This section finds, by PET-OMat-S calculations in UPET, the share of Co replaced by Fe at which the volume per atom of CoSn (P6/mmm) comes within 0.05 Å³ of 17.77 Å³. Calculations are available only at 0, 33.3, 66.7 and 100 %.

An initial calculation at 33.3 % gives 17.59 Å³.
The result lies below the target. To find out which way the value moves, a run at 66.7 % is made, giving 17.76 Å³.
This satisfies the tolerance for the target value 17.77 Å³, and the search ends after two runs.